Our goal is a shear modulus of 121 GPa, within 5 GPa, among 13 crystals of space group C2/m. We compute the shear modulus of one candidate after another with PET-OMAD-S+D3(BJ) in UPET 0.3.1. The next table collects the mean nearest-neighbour distance for each candidate, as found in earlier calculations.

| candidate | mean nearest-neighbour distance (Å) |
|---|---|
| ScGa2In3N6 | 2.17 |
| Y5InN6 | 2.37 |
| Mg2CdCl6 | 2.49 |
| Mg2ZnCl6 | 2.45 |
| Zn3Bi2S2Cl8 | 2.53 |
| Y2Sc3InN6 | 2.24 |
| BiSbTeSe2 | 2.86 |
| Sc2GaIn3N6 | 2.20 |
| Y2Sc3AlN6 | 2.18 |
| Li5AgCl6 | 2.50 |
| Y2Sc3GaN6 | 2.21 |
| Sc3Ga2N5 | 2.13 |
| Sb4Te3Se3 | 2.86 |

Among crystals of space group C2/m, a larger mean nearest-neighbour distance mostly goes with a lower shear modulus, according to earlier results. This guides our next pick.

We begin the search with BiSbTeSe2 and obtain 23 GPa.

That is too low, so we turn to a crystal with a smaller mean nearest-neighbour distance: Y5InN6, with 2.37 Å. It gives 109 GPa.

The last two results, on a straight line, place the target at a mean nearest-neighbour distance near 2.30 Å. Y2Sc3InN6 lies closest with 2.24 Å and gives 125 GPa.

So this is the crystal we want. The search takes three runs in total.